# Picking a crystal by band gap from among crystals of space group P3m1 that contain selenium

Our goal is to find, among 10 crystals of space group P3m1 that contain selenium, a crystal with a band gap of 0.45 eV, to within 0.04 eV. The band gap is calculated with PBEsol in the unnamed code, one candidate at a time.

Earlier calculations give us the formation energy of every candidate, as listed here:

```
candidate    formation energy (eV/atom)
MgCd2Se3                          -0.78
Pb2SeS                            -0.42
Cd3Te2Se                          -0.43
Cd2TeSe                           -0.46
Cd3HgTe2Se2                       -0.39
Ni3Cu3Se5S                        -0.16
Zn2Cd4SeS5                        -0.66
Zn4TeSe2S                         -0.60
Hg4SeS3                           -0.20
Mg2Zn2SeS3                        -1.07
```

Among crystals of space group P3m1 that contain selenium, earlier results show that a higher formation energy mostly comes with a smaller band gap. This guides which candidate we try next. Our first choice is MgCd2Se3, and we get 0.89 eV. Too high. Zn2Cd4SeS5, whose formation energy is -0.66 eV/atom, is higher in formation energy and gives 0.65 eV. A straight line through the last two results puts the target at a formation energy of about -0.56 eV/atom. Of the crystals left, Zn4TeSe2S comes closest with -0.60 eV/atom, and it gives 0.35 eV. Let's take stock after three runs. Going by the results so far and the rule we used to steer the search, the crystal we want should have a formation energy between -0.66 eV/atom and -0.60 eV/atom. None of the candidates we haven't tried yet falls in that window, so the search ends here without a match. The closest we got was Zn4TeSe2S, at 0.35 eV.